## GaInAs2 (R3m): locating a target volume per atom as a function of biaxial strain in the (0001) plane

This search addresses the biaxial strain in the (0001) plane at which GaInAs2 (R3m) attains a volume per atom of 28.06 Å³ (tolerance 0.09 Å³), using UPET 0.3.1 at the PET-OMat-S level. Runs could be performed at 0, +1.5, +3 and +4.5 % only.

A value of 26.77 Å³ results from the initial calculation at 0 %. The value obtained so far was too low. Since stretching a crystal usually gives it more volume, the search was moved to +1.5 %, where 27.38 Å³ was obtained.

A linear estimate from the last two runs places the target near +3.2 %, so the closest available setting, +3 %, is used next and yields 28.01 Å³. With this value, the target of 28.06 Å³ is reached within the tolerance after three runs, and the search was stopped.